Tuning the lattice parameter a of Zr3Hf3Al6C10 (P3m1) by pressure

Target: lattice parameter a of 3.329 Å for Zr3Hf3Al6C10 (P3m1), within 0.002 Å. Setting to vary: pressure. Calculations with PBE in VASP 6.6.1. The available settings are 0, 2.5, 5 and 10 GPa. Nothing in between can be run.

First calculation at 0 GPa gives 3.342 Å.

Value too high at this point. Pressure usually shortens the lattice parameters, so we try 2.5 GPa next. The run gives 3.329 Å. That is within the tolerance. We stop here.